**Screening crystals that contain nickel for a target maximum zone-centre phonon frequency without LO shift**

Which of 11 crystals that contain nickel has a maximum zone-centre phonon frequency without LO shift of 132.89 cm⁻¹, within 6.00 cm⁻¹? We calculate the maximum zone-centre phonon frequency without LO shift for one candidate at a time with MACE-MPA-0 in MACE. Each candidate's mean atomic mass is already known. It is listed below.

```
candidate	structure	mean atomic mass (u)
FeCo3Ni3Pd	P4mm	64
Fe3Ni2Ir4Si3	P-3m1	95
Ni2CuRu	R3m	71
Co3NiPtRu5	P4mm	94
Ga2Fe3Co3Ni2	P4mm	60
Ni3RuSi8	P4/mmm	42
CoNi2B3	C2/m	35
FeCoNi2	Pmmm	58
Al2NiCu	Heusler	44
NiMo2	fluorite	84
CoNi2Cu4	Imm2	62
```

In earlier results for crystals that contain nickel, the mean atomic mass and the maximum zone-centre phonon frequency without LO shift mostly move in opposite directions. A higher mean atomic mass points to a lower maximum zone-centre phonon frequency without LO shift. This guides the search. The first candidate is Ni3RuSi8. Its maximum zone-centre phonon frequency without LO shift comes out as 337.18 cm⁻¹. Too high. We pick a candidate with a higher mean atomic mass, Ni2CuRu (71 u). The result is 253.20 cm⁻¹. The result is above the target. Next is NiMo2, whose mean atomic mass is higher, at 84 u. It gives 135.58 cm⁻¹. This is the crystal the search looked for.